## Candidates among crystals of space group Cmmm that contain platinum for a wanted mean nearest-neighbour distance

The target was a mean nearest-neighbour distance of 2.71 Å, within 0.03 Å. The candidates were 10 crystals of space group Cmmm that contain platinum. I calculated one at a time, with PBEsol in VASP.

Here are the candidates with their known mean atomic masses:

| candidate | mean atomic mass (u) |
|---|---|
| MnPt7 | 177.56 |
| SrPt3O6 | 76.89 |
| CaPt3O6 | 72.13 |
| PdPt3 | 172.91 |
| BaPt3O6 | 81.86 |
| Ni5Pd2Pt | 87.67 |
| MnPt5 | 171.72 |
| Al4CoCu2Pt | 61.13 |
| PtPb3S4 | 118.11 |
| CoNi2Pt | 92.85 |

Among crystals of space group Cmmm that contain platinum, a higher mean atomic mass mostly goes with a larger mean nearest-neighbour distance. That guides the choice here. First up was CaPt3O6. The result was 2.03 Å. The value was too low, so the next candidate needed a higher mean atomic mass. MnPt7 has 177.56 u. Its result was 2.71 Å. This one fits, so I stopped here.